The question is which strain along [100] under uniaxial stress brings the density of NiCu3 (I4/mmm) to 9.256 g/cm³, within 0.004 g/cm³. Calculations with PET-MAD-S 1.6 in UPET answer it. Runs are possible only at -2, -1, 0, +1 and +2 %.

Run one is at 0 %. It gives 9.278 g/cm³.

The value so far is too high. It is known that stretching a crystal usually lowers its density. This points to +1 %. The run there gave 9.254 g/cm³.

The value falls inside the tolerance. The search took two runs in all.